Sought is the strain along [110] under uniaxial stress at which In2Tl2IBr2Cl (P4mm) has a density of 5.745 g/cm³, within 0.005 g/cm³. Calculations with PBE in the unnamed plane-wave code are used. Runs are restricted to -3.6, -2.4, -1.2 and 0 %, and no other settings can be used.

The first run, at 0 %, gives 5.640 g/cm³. It is known that stretching a crystal usually lowers its density. With the current value too low, -2.4 % was therefore chosen next, and 5.713 g/cm³ was obtained.

A linear estimate from the last two runs puts the target near -3.5 %. At -3.6 %, the closest setting available, 5.748 g/cm³ is obtained. Since the target is reached within the tolerance, the search is complete.

The table below gives every run described above, in the sequence in which the runs were carried out.

```
strain (%)	density (g/cm³)
0	5.640
-2.4	5.713
-3.6	5.748
```